This search goes through 13 films that contain phosphorus, calculating one minimum direct gap at a time with PBEsol in VASP, until one comes within 0.100 eV of 1.151 eV. We start from the mean nearest-neighbour distance of each candidate, which earlier calculations have already provided:

| candidate | crystal structure | film | mean nearest-neighbour distance (Å) |
|---|---|---|---|
| Ga3In2As4P(100) | I-4m2 | 4.1 Å | 2.430 |
| NaPF6(001) | Fm-3m | 3.9 Å | 1.706 |
| LuPO4(110) | I4_1/amd | 4.8 Å | 1.662 |
| In4SbAsP2(010) | Cm | 6.4 Å | 2.584 |
| InP(110) | zinc blende | 10.4 Å | 2.528 |
| AlIn3P4(11-20) | P3m1 | 8.1 Å | 2.447 |
| In3Sb2P(010) | Imm2 | 20.1 Å | 2.642 |
| Al5Sb3P2(11-20) | – | 11 Å, P at the surface | 2.476 |
| CaZn2P2(10-11) | P-3m1 | 9.2 Å | 2.452 |
| BiPO4(001) | Cmcm | 7.2 Å | 1.673 |
| AlB3As2P2(010) | Cm | 3.4 Å | 1.956 |
| GaPO4(100) | I-4 | 9.9 Å | 1.588 |
| AlIn4AsP4(11-20) | R3m | 6.2 Å | 2.484 |

The choice of candidate is guided by earlier results for films that contain phosphorus, in which a larger mean nearest-neighbour distance mostly came with a smaller minimum direct gap.

For AlIn4AsP4(11-20), the first candidate, the calculated minimum direct gap is 0.665 eV. Too low. The next choice is Ga3In2As4P(100), with a smaller mean nearest-neighbour distance of 2.430 Å, and it yields 1.207 eV. This crystal is the one we were looking for, so the search ends after two runs.